Which pressure gives WMoO6 (Pmm2) a density of 5.61 g/cm³, within 0.03 g/cm³? To find out, we calculate the density with PBE in VASP at several settings. We can carry out runs at 0, 5, 10 and 20 GPa and at no other settings.

We begin at 0 GPa and obtain 5.41 g/cm³. So far the value is too low. Physics gives a clear hint here: pressure raises the density. Following that hint, we move to 10 GPa and obtain 5.77 g/cm³. A straight line through the last two runs reaches the target at about 5.6 GPa. The nearest setting available is 5 GPa, which gives 5.61 g/cm³. The search is finished, since this value is close enough to 5.61 g/cm³. It took three runs.